Matching a required band gap within a set of crystals of space group Cc that contain phosphorus

I ask which of 13 crystals of space group Cc that contain phosphorus has a band gap of 2.01 eV, within 0.06 eV, and calculate the band gap one candidate at a time with HSE06@PBE in GPAW. Before these calculations, I relaxed the crystal structures with a different method, PBEsol.

The following table lists the mean atomic mass of all candidates, which is known beforehand.

| candidate | mean atomic mass (u) |
|---|---|
| Ga3P2N | 47.5 |
| Al3AsP2 | 36.3 |
| SrLa2P2Cl2 | 71.2 |
| AlGaInAs2P | 65.4 |
| BaPI | 98.4 |
| Ga3As2P | 65.0 |
| SiGe5P8 | 45.6 |
| AlInAsP | 61.9 |
| Al2AsP | 40.0 |
| ZnP2O6 | 24.8 |
| AlGa2P3 | 43.2 |
| BaPCl | 67.9 |
| Al2GaP3 | 36.1 |

Among crystals of space group Cc that contain phosphorus, a higher mean atomic mass has mostly gone with a smaller band gap in earlier results, and I rely on this to choose among the candidates. I begin with ZnP2O6 and find a band gap of 6.88 eV. The result exceeds the target. I therefore choose BaPI, whose mean atomic mass is higher at 98.4 u, and obtain 0.89 eV. The value lies below the target, so I select SrLa2P2Cl2, with a lower mean atomic mass of 71.2 u. I find 1.89 eV. A linear estimate from the last two points gives a mean atomic mass of about 67.9 u. I therefore calculate BaPCl, with 67.9 u the closest remaining, and get 1.57 eV. With BaPCl, the value moved away from the target. Evidently the mean atomic mass is not the only factor at play. Since the value is too low, the next candidate should have a lower mean atomic mass. I take AlInAsP (61.9 u), which yields 2.02 eV. I therefore take this crystal as the one I was looking for, since its result meets the target within the tolerance. In total I made five runs.